Calculations with PBE in VASP 6.6.1, made one candidate at a time, are used to find which of 16 crystals that contain zirconium reaches a formation energy of -0.9113 eV/atom, within 0.0500 eV/atom. Earlier calculations already give the volume per atom of each candidate, as the table below shows.

```
candidate    structure  volume per atom (Å³)
ZrSn3Te2S6          Cm                 27.49
ZrTaNb2Si8        C222                 15.17
ZrFePd            Imma                 16.16
ZrNbRu2         P4/mmm                 16.70
ZrMoN2          P4/mmm                 11.15
Zr2CoP2       P6_3/mmc                 16.10
ZrSi2Ge3         I-4m2                 24.36
ScZr2Al        Heusler                 21.07
Zr9In14Co7       Fm-3m                 19.89
Zr4HfS10          R-3m                 20.38
Tb2Zr2Co3P8      P-4m2                 16.10
Zr9Cr4Ni      P6_3/mmc                 18.79
ZrHf2TiO8        P-42m                 10.94
ZrHfZn2           P4mm                 18.65
ZrNb4C2N3         R-3m                 11.30
Zr5Ga3Co      P6_3/mcm                 19.15
```

For crystals that contain zirconium, past results indicate that the volume per atom and the formation energy tend to rise together. A larger volume per atom therefore points to a higher formation energy, which informs the next choice.

For ZrTaNb2Si8, the first crystal calculated, the formation energy is -0.5147 eV/atom.

The last result is too high. Going to a smaller volume per atom means ZrMoN2, with 11.15 Å³, and its result is -0.9090 eV/atom.

This crystal is the one the search set out to find.